**Among films that contain silicon, a crystal with the wanted electron affinity**

Which of 10 films that contain silicon has an electron affinity of 3.5 eV, within 0.1 eV? The electron affinity is calculated with PBEsol in Quantum ESPRESSO, one candidate at a time. Before these calculations, the structures were relaxed with PBE.

Values of the band gap for all candidates come from earlier calculations and are shown here.

```
candidate      crystal structure                    film  band gap (eV)
Si3Sn(11-20)                P3m1         8.1 Å, H-capped          1.445
Si3Se2O4(100)                  –  8 Å, Se at the surface          3.406
MgSiAs2(010)              Pna2_1                  12.6 Å          1.318
TiSiO4(010)                 Cmmm                   9.5 Å          0.578
GeSiC2(110)                I-42d        11.1 Å, H-capped          1.940
SiGe(100)                   C2/m        11.9 Å, H-capped          0.834
Si3S2O4(100)                   –   8 Å, S at the surface          4.461
MgSiO3(0001)                 R-3                   9.1 Å          4.078
TiSiC2(11-20)                R3m                   9.6 Å          0.741
ZrSiC2(11-20)                R3m                   9.9 Å          0.747
```

Since earlier results for films that contain silicon show that those with a larger band gap mostly have a smaller electron affinity, the band gap of each candidate offered a guide to where its electron affinity would lie. For the first candidate, TiSiO4(010), the calculated electron affinity is 6.8 eV. The result is too high. Turning to a larger band gap, the next candidate is MgSiO3(0001) (4.078 eV), which gives 1.1 eV. The result is too low. Turning to a smaller band gap, the next candidate is GeSiC2(110) (1.940 eV), which gives 2.8 eV. According to a straight line through the last two results, a band gap of about 1.060 eV should meet the target. The closest of the remaining crystals is SiGe(100), with 0.834 eV, which gives 3.6 eV. This matches the target of 3.5 eV, so the search stops with this crystal.